# Selecting from crystals of four elements on the basis of effective electron mass

Among 12 crystals of four elements, we seek one with an effective electron mass of 0.22 mₑ to within 0.02 mₑ, calculating the effective electron mass with r2SCAN in VASP for one candidate at a time.

For each candidate, the band gap is already available from earlier calculations and is reported below.

```
candidate     structure  band gap (eV)
AlGa2SbAs2           Pm            0.6
Al2Ga2PN3            Pm            0.3
Al3Ga3Sb4As2       Pmm2            0.4
TaNbAg2O6           R-3            1.8
Mg3Zn2Be3S8        C2/m            1.4
Bi2SeSI2         Pmc2_1            1.9
Ba3TiSn2O9       P4/mmm            2.2
LiSiBS4             I-4            3.5
Mg6TeSO12           R-3            3.7
Mg2PbSe2S        Cmc2_1            2.5
SiGeSnS6             Cc            2.2
Sc6AlIn3N10        Amm2            0.8
```

Among crystals of four elements, previous calculations show that a larger band gap generally accompanies a larger effective electron mass. The selection is informed by this correlation. For the first candidate, Sc6AlIn3N10, the calculated effective electron mass is 0.33 mₑ. Since the result lies above the target, the next candidate should have a smaller band gap. The choice is Al2Ga2PN3 (0.3 eV), giving 0.22 mₑ. This crystal therefore meets the criterion of 0.22 mₑ, and the search concludes after two runs.